Which of 8 sheets that contain hafnium has an electron affinity of 5.372 eV, within 0.020 eV? This was determined by calculating the electron affinity of one candidate at a time in VASP 6.6.1 with r2SCAN+D3(BJ).

For each candidate, mean nearest-neighbour distance is already known from earlier calculations and is listed here:

| candidate | form | mean nearest-neighbour distance (Å) |
|---|---|---|
| Hf3Te2Se2S2 | single layer | 2.6296 |
| ZrHf4Se10 | single layer | 2.6653 |
| HfTeSe | parallel, Se over Hf | 2.7362 |
| Hf3SeS5 | single layer | 2.5498 |
| ZrHf2Se6 | single layer | 2.6677 |
| HfSn2S6 | single layer | 2.5528 |
| ZrHf2Se5S | single layer | 2.6220 |
| ZrHf2Se2S4 | single layer | 2.5665 |

Previous results on sheets that contain hafnium were used as a guide. For these, a larger mean nearest-neighbour distance has mostly been accompanied by a smaller electron affinity. A first calculation for ZrHf2Se6 yields 5.016 eV. To bring the result up, HfSn2S6 was tried, having a smaller mean nearest-neighbour distance of 2.5528 Å. It gives 5.530 eV. From a straight line through the two most recent results, a mean nearest-neighbour distance of about 2.5881 Å is expected to meet the target. ZrHf2Se2S4, with 2.5665 Å, is nearest among those left and yields 5.067 eV. The search is concluded without a match. Based on the results so far and the selection rule used, the sought crystal should have a mean nearest-neighbour distance between 2.5528 Å and 2.5665 Å, but none of the untried candidates falls in that range. The closest result, 5.530 eV, was obtained for HfSn2S6.